Target: a band gap of 0.965 eV (tolerance 0.007 eV) for InCuGeSe4 (I-4), to be reached by adjusting the biaxial strain in the (001) plane. Method r2SCAN, code GPAW. Runs are possible at -2, -1, 0, +1 and +2 % only.

The first run, at 0 %, gives 1.051 eV. The value is too high, and a single point gives no direction. A second run at -1 % gives 1.015 eV.

The last two results, joined by a straight line, reach the target at about -2.4 %. At -2 %, the nearest available setting, the result is 0.970 eV. This is within the tolerance, and the search ends after three runs.